Among 16 crystals that contain bromine, we look for one with a band gap of 1.93 eV, to within 0.20 eV. Candidates are calculated one after another with PBE in ABINIT. All calculations start from structures that had been relaxed with PBEsol.

The mean atomic mass of each candidate is already known and is listed below.

| candidate | structure | mean atomic mass (u) |
|---|---|---|
| CuAgBr2 | P-4m2 | 82.81 |
| RbK5Br6 | C2/m | 63.37 |
| K2SeBr6 | Fm-3m | 70.73 |
| Na3BrO | Pm-3m | 32.97 |
| LiAg2BrCl2 | P3m1 | 62.25 |
| BaCaBr2F2 | R3m | 62.54 |
| TiZnBr6 | R-3 | 74.08 |
| CaH12Br2O6 | P321 | 14.67 |
| Cs2InAgBr5Cl | I4mm | 92.35 |
| NaInBrCl | P4mm | 63.29 |
| Cs2SnI3Br3 | Fmm2 | 111.66 |
| LuCuBrN | P3m1 | 83.11 |
| KInBrCl | P4mm | 67.32 |
| Cs8BrN2Cl | F-43m | 100.55 |
| Rb2TeBr3Cl3 | R3m | 71.62 |
| PbBr2 | rutile | 122.34 |

Guide for the search: in earlier results for crystals that contain bromine, a higher mean atomic mass mostly came with a smaller band gap.

The first candidate is LuCuBrN, with a band gap of 1.69 eV. The value falls short of the target. A crystal with a lower mean atomic mass is next, CuAgBr2 with 82.81 u, and it gives 0.44 eV. The result for CuAgBr2 moved away from the target, against the rule of thumb. So the mean atomic mass is not all that counts, and the search goes on. Since the result is below the target, we pick a crystal with a lower mean atomic mass, namely LiAg2BrCl2 (62.25 u). It gives 1.76 eV. That meets the tolerance. The search ends here after three runs.